Which of these 9 crystals that contain silicon has a minimum direct gap of 1.76 eV, within 0.20 eV? We find out by calculating minimum direct gap for one candidate after another with HSE06@PBE in GPAW 26.7.0. All structures had already been relaxed with r2SCAN before these calculations.

We already have the mean atomic mass for every candidate, listed below.

```
candidate	mean atomic mass (u)
BeSiN2 (Pna2_1)	16.28
Al2Ga2SiO8 (Cm)	26.88
SnSiO4 (F-43m)	35.13
ZrSi2GeO8 (I-42m)	29.00
HfSiSn2O8 (Immm)	47.67
SiGe3 (P-4m2)	61.49
GeSiC2 (P-4m2)	31.18
Ca2SiO4 (P-3m1)	24.61
Si2SnCO8 (Imm2)	26.24
```

So to pick the next candidate, we lean on what earlier results show for crystals that contain silicon: those with a higher mean atomic mass mostly have a smaller minimum direct gap.

Our first calculation is for ZrSi2GeO8, and it gives 5.58 eV.

Since the result is above the target, we pick SiGe3 with its higher mean atomic mass of 61.49 u. That gives 1.20 eV.

This is too low. A crystal with a lower mean atomic mass is next. This is HfSiSn2O8, with a mean atomic mass of 47.67 u. It gives 3.97 eV.

Think of it as a window on mean atomic mass, from 47.67 u up to 61.49 u. The results so far, together with the rule behind the search, say the crystal for 1.76 eV belongs in there. No candidate we still have untried is inside the window. SiGe3 is the closest, with 1.20 eV.